The question is at which biaxial strain in the (001) plane the minimum direct gap of GeO2 (rutile) reaches 1.588 eV, within 0.007 eV. Calculations with PBE in GPAW 26.7.0 are used to answer it. Prior to these calculations, all structures had been relaxed using PBEsol. It should be recorded that runs were possible at -0.5, 0, +0.5 and +1 % and at no other settings.

At 0 %, the result was 1.632 eV. The value exceeds the target, and one run alone does not indicate the direction. A second run at +0.5 % gave 1.587 eV. The target is thus met within the tolerance, and the search concludes.